The aim was to find the biaxial strain in the (111) plane at which the density of AlN (zinc blende) reached 3.317 g/cm³, within 0.010 g/cm³. Calculations with vdW-DF-C09 in SIESTA were used. Runs were possible only at -2, -1, 0, +1 and +2 %.

Run 1 was made at 0 % and gave 3.203 g/cm³.

It is known that stretching a crystal usually lowers its density. Because the current value was too low, -2 % was chosen next. It gave 3.311 g/cm³.

That met the target of 3.317 g/cm³ within the tolerance, which closed the search.